The aim here is to find the biaxial strain in the (001) plane at which the volume per atom of Cu2ZnSnSe4 (I-42m) reaches 22.58 Å³, within 0.03 Å³. Calculations with PBEsol in GPAW provide the answer. Because runs can only be performed at -1.6, -0.8, 0, +0.8 and +1.6 %, the question comes down to choosing among these settings.

The search begins at 0 %, where the result is 22.73 Å³. It is known that stretching a crystal usually gives it more volume. Since the value found so far is too high, the search shifts accordingly to -1.6 %, where the result is 22.45 Å³.

On a linear estimate, the target lies at about -0.86 %. The nearest setting that can be used is -0.8 %, and it gives 22.59 Å³. That is within the tolerance, so the search ends there, after three runs.